The question here is simple: which share of O replaced by N gives SiGeO4 (C2) a gap between filled and empty levels of 3.654 eV, to within 0.100 eV? We answer it step by step with PBE+D3 calculations in SIESTA. The crystal structures used here had already been relaxed with PBE, which is a different method. Runs are possible at 0, 4.17, 6.25 and 12.5 %, and at no other settings in between or beyond these.

Starting at 6.25 %, we obtain 1.150 eV. Too low, then. One run alone does not show the direction, so we also run at 0 %, which gives 3.712 eV.

The result is close enough to the target value of 3.654 eV, so no further runs are needed. For the record, interpolation between the runs puts exactly 3.654 eV at about 0.14 %.